The biaxial strain in the (100) plane at which the in-plane stress of Al3GaSb3As (Cm) reaches -2.63 GPa, within 0.20 GPa, was sought by calculations at the PBEsol level with VASP 6.6.1. For this search, computations are limited to the settings -2, -1, +1 and +2 %.

At +1 %, a value of 1.18 GPa was obtained in the first run.

A value that is too high has been obtained up to this point. Since more stretching needs more tensile stress, the setting -2 % is selected next, and the result is -2.62 GPa. The search was concluded at -2 %, where -2.62 GPa meets the target of -2.63 GPa. Altogether, two runs were needed.